Calculations with MACE-MPA-0 in MACE are used to find at which strain along [110] under uniaxial stress the uniaxial stress of CsHgCl3 (cubic perovskite) comes to 0.234 GPa, within 0.040 GPa. Runs could be performed at -1.5, -0.75, +0.75 and +1.5 % and at no other settings.

The search begins at -0.75 %, which gives -0.224 GPa. The value so far was too low. Since more stretching needs more tensile stress, the next run moved to +1.5 %, which gave 0.430 GPa.

On a straight line through the two latest results, the target falls at about +0.83 %, and the run at +0.75 %, the nearest available setting, gives 0.218 GPa. That result is within the tolerance, and no further runs were needed.

All of the runs just described appear in the table below, arranged in the order they were performed.

| strain (%) | uniaxial stress (GPa) |
|---|---|
| -0.75 | -0.224 |
| 1.5 | 0.430 |
| 0.75 | 0.218 |